At which biaxial strain in the (100) plane does the band gap of BaCaTi2O6 (I-42m) reach 1.990 eV, within 0.004 eV? We answer this with calculations using PBEsol in the unnamed code. Only the settings 0, +1.2, +2.4 and +3.6 % can be used for the runs, so we have to pick from this list.

The calculation at 0 % comes first and gives 2.031 eV.

Here is what we know so far: the first run used the end of the range, and its value is too high. The remaining settings all lie on one side of it. Trying +1.2 % next, we get 2.014 eV.

If we draw a straight line through the last two results, it hits the target at about +2.9 %. We run the nearest available setting, +2.4 %, and get 1.992 eV.

This result is within the tolerance, and we are done after three runs.